Target: a maximum zone-centre phonon frequency without LO shift of 289.6 cm⁻¹, within 30.0 cm⁻¹, among 12 crystals of space group P4/mmm. Candidates are calculated sequentially with PBE in the unnamed code.

Each candidate's bulk modulus has already been calculated. The values are summarised in the table below.

| candidate | bulk modulus (GPa) |
|---|---|
| Ba2TiPbO6 | 122.36 |
| Al2CoPt | 178.65 |
| InPt5Pb | 151.27 |
| Sr2ZrVO6 | 162.90 |
| SnPb3Te3Se | 40.41 |
| FeHgPt2 | 158.89 |
| Na2TiMoO6 | 169.27 |
| ZnHgS2 | 75.01 |
| GaInSe2 | 52.99 |
| TiAl | 113.62 |
| TiAu2MoO6 | 179.88 |
| NiAg | 131.71 |

Among crystals of space group P4/mmm, a higher bulk modulus has mostly gone with a higher maximum zone-centre phonon frequency without LO shift in earlier results. The search uses this to decide which candidate to try.

The search starts with Sr2ZrVO6. Its maximum zone-centre phonon frequency without LO shift comes out at 768.4 cm⁻¹.

Too high. The next choice is ZnHgS2, whose bulk modulus of 75.01 GPa is lower, and it yields 279.4 cm⁻¹.

This crystal meets the target of 289.6 cm⁻¹, which concludes the search after two runs.